The question: at which pressure does the minimum direct gap of AlInAsP (Pmm2) reach 0.953 eV, within 0.009 eV? Calculations with PBE in GPAW answer it. Only the settings 0, 0.5, 1 and 2 GPa are open to us.

The search starts at 0 GPa, which gives 0.909 eV.

The search starts at the edge of the range of settings. That first value is already too low. So every remaining candidate lies on one side. Next comes 0.5 GPa. The result is 0.955 eV. The target was 0.953 eV. This result lies within the tolerance, so we stop after two runs.